Screening crystals that contain lead for a target maximum zone-centre phonon frequency without LO shift

The 15 crystals that contain lead are searched for a maximum zone-centre phonon frequency without LO shift of 136.0 cm⁻¹, within 30.0 cm⁻¹, by calculating one candidate at a time with SevenNet-0 in SevenNet.

The mean atomic mass of each candidate is already known:

| candidate | mean atomic mass (u) |
|---|---|
| ZrFe2PbO6 (R32) | 51 |
| ScTaPb2O6 (Amm2) | 74 |
| Ba2TiPbO6 (Fm-3m) | 63 |
| ZnPbSe2 (R-3m) | 108 |
| Pb6TeSe5 (P3m1) | 147 |
| Ca2PbBr6 (P-3m1) | 85 |
| Li2Ta2PbO7 (I4/mmm) | 58 |
| ZrSnPb2O6 (I4/m) | 72 |
| ZrAl2PbO6 (P4/mmm) | 45 |
| Ru2Pb3O7 (I4/mmm) | 78 |
| Zr2SnPbO6 (R3m) | 60 |
| MoSnPbO6 (P312) | 58 |
| Rb2PbO3 (Cmcm) | 71 |
| WPb2TeO8 (I-4) | 71 |
| LaCeCd3Pb3 (P-4m2) | 155 |

Among crystals that contain lead, those with a higher mean atomic mass have mostly had a lower maximum zone-centre phonon frequency without LO shift in earlier results, and the choice of candidates follows this.

First candidate: ZrSnPb2O6, giving 728.8 cm⁻¹.

To bring the value down, LaCeCd3Pb3 with a higher mean atomic mass (155 u) is calculated next: 94.2 cm⁻¹.

A straight line through the last two results puts the target at a mean atomic mass of about 150 u. Of those left, Pb6TeSe5 comes nearest (147 u) and gives 130.9 cm⁻¹.

The value falls inside the tolerance, so the search stops with this crystal.